Li3Ag3Sn2 (Pmm2): setting the volume per atom by biaxial strain in the (001) plane

Target: a volume per atom of 17.20 Å³ for Li3Ag3Sn2 (Pmm2), within 0.04 Å³. The setting varied is biaxial strain in the (001) plane, and each run uses PBEsol in the unnamed code. The available settings are limited to -2, -1, 0, +1 and +2 %.

First run: 17.38 Å³ at 0 %. So far the value is too high. It is known that stretching a crystal usually gives it more volume. Accordingly, −2 % is tried next and gives 17.03 Å³.

A linear estimate from the last two runs puts the target near −1.0 %. The closest setting available, −1 %, gives 17.20 Å³. That is close enough to 17.20 Å³, and the search finishes here.